We want the lattice parameter a of TiSn3S8 (R-3m) to equal 7.279 Å, within 0.007 Å. The setting we vary is the share of Sn replaced by Zr. Each run is a PBEsol calculation in VASP 6.6.1. Keep in mind that only a few settings are available. They are 0, 33.3, 66.7 and 100 %.

First we try 33.3 %. We obtain 7.319 Å. The target is lower than this. With only one run, the direction is unknown. So we also calculate at 0 %, which yields 7.323 Å. The last step went the wrong way. So we move to the other side, to 66.7 %. It gives 7.292 Å. The last two runs define a straight line. That line hits the target near 95 %. We run at 100 %, the nearest setting, and obtain 7.259 Å. Look at 66.7 % and 100 %. No other setting lies between them. The target of 7.279 Å falls between their results. But both results miss the tolerance. So the search ends with 66.7 % as the closest, at 7.292 Å. Drawing a straight line between the two results gives about 80 %.

Every run we made so far appears in the table below. The runs are listed from first to last.

| share replaced (%) | a (Å) |
|---|---|
| 33.3 | 7.319 |
| 0 | 7.323 |
| 66.7 | 7.292 |
| 100 | 7.259 |